The lattice parameter c of ZnNiSn2 (P-3m1) as a function of pressure

We look for the pressure at which the lattice parameter c of ZnNiSn2 (P-3m1) reaches 4.80 Å, within 0.01 Å, using LDA in CP2K. Any run has to use one of 0, 2.5, 5 and 7.5 GPa.

At 0 GPa, the first result is 4.90 Å. The value so far is too high. Since pressure usually shortens the lattice parameters, the next run uses 2.5 GPa, which gives 4.86 Å. That moved toward the target without reaching it. Further on, 7.5 GPa gives 4.80 Å. The target of 4.80 Å is thus met within the tolerance after three runs.

All runs, in the sequence in which they were carried out, are collected here.

```
pressure (GPa)	c (Å)
0	4.90
2.5	4.86
7.5	4.80
```